The volume per atom of TaVO4 (Cmmm) depends on the pressure. Runs with MACE-MPA-0 in MACE are used to find where it comes to 10.70 Å³, within 0.04 Å³. Runs can only be done at 0, 5, 10, 15 and 20 GPa. Nothing in between is available.

At 0 GPa, the first calculation yields 11.55 Å³.

We know that pressure lowers the volume per atom. With the value so far too high, the next setting to try is 5 GPa. It gives 11.25 Å³.

A straight line through the two latest runs crosses the target at about 14.2 GPa. The run at 15 GPa, nearest to this, gives 10.77 Å³.

Not far enough yet, so the search moves on to 20 GPa, which gives 10.58 Å³.

Settings 15 GPa and 20 GPa are neighbours, and their results enclose 10.70 Å³. Both miss the tolerance. The best available choice is 15 GPa, giving 10.77 Å³, while a straight line between the two results crosses the target at about 16.8 GPa.